## Crystals of space group Pm-3m that contain oxygen with a prescribed bulk modulus

A bulk modulus of 149.3 GPa, within 7.0 GPa, is sought among 14 crystals of space group Pm-3m that contain oxygen, calculating the candidates one by one with PBEsol in the unnamed code.

Earlier calculations supply the formation energy of the candidates, which the table below collects.

| candidate | formation energy (eV/atom) |
|---|---|
| Mg3ZnO4 | -2.422 |
| Y3GaO | -1.506 |
| Ca3TaO4 | -2.448 |
| Sc3ZnO | -1.478 |
| Sc3InO | -1.586 |
| Sc3AlO | -1.542 |
| Sc3GaO | -1.621 |
| VBe3O4 | -1.879 |
| La3ZrO | -1.090 |
| Sr3SnO | -1.583 |
| CeZr3O8 | -3.450 |
| Ca3MgO | -1.182 |
| Sr3NiO4 | -2.004 |
| Ca3SnO | -1.704 |

The choice is guided by earlier results for crystals of space group Pm-3m that contain oxygen, in which the bulk modulus is mostly lower where the formation energy is higher.

Starting with Ca3SnO, the result is 59.8 GPa. The result is too low, which points to a lower formation energy. The next candidate is therefore Ca3TaO4, with a formation energy of -2.448 eV/atom, and it gives 153.7 GPa. The result meets the target of 149.3 GPa within the tolerance, so this is the crystal sought.